We want to find the thickness of a film with (11-20) faces at which NaLi5P2 (P3m1) has a band gap of 0.950 eV, within 0.020 eV. The runs are done with PBEsol in VASP 6.6.1. Keep in mind that calculations are available only at 4.3, 6.5, 8.6 and 10.8 Å, so the answer has to be one of these settings.

We start at 10.8 Å and obtain 1.144 eV. Result of the first run, at an extreme setting: too high. Settings on one side are therefore excluded, and 8.6 Å is run next. It gives 0.999 eV.

We moved in the right direction but fell short, so the next run is at 4.3 Å, further on. It gives 0.654 eV. The results at 4.3 Å and 8.6 Å lie on either side of the target. A run at 6.5 Å, between the two, gives 0.943 eV. The target is met within the tolerance, and the search is complete.